**Finding the strain along [0001] under uniaxial stress that gives AlIn2P3 (P3m1) the mean nearest-neighbour distance I want**

Which strain along [0001] under uniaxial stress brings the mean nearest-neighbour distance of AlIn2P3 (P3m1) to 2.454 Å, within 0.001 Å, can be answered with PET-MAD-S 1.6+D3(BJ) calculations in UPET 0.3.1, and that is what was done here. Only -1.6, -0.8, 0, +0.8 and +1.6 % are available as settings for the runs.

The search begins at 0 %, which gives 2.445 Å. Because stretching a crystal usually moves its atoms apart, a result that is too low points toward +0.8 %. Running that setting gives 2.450 Å.

A linear estimate from the last two results points to roughly +1.44 %. Running at +1.6 %, the nearest setting to that, gives 2.454 Å. That falls within the tolerance, so no further runs are needed.